We determine, with PBEsol calculations in ABINIT, the biaxial strain in the (0001) plane that brings the band gap of SiO2 (P3_121) to 5.75 eV within 0.01 eV. Calculations are available only at -3, -2, -1 and 0 %.

A first calculation at −1 % gives 5.80 eV. This lies above the target, and the direction is not yet known. The second run, at 0 %, gives 5.75 eV. This meets the target of 5.75 eV within the tolerance, and no further runs are needed.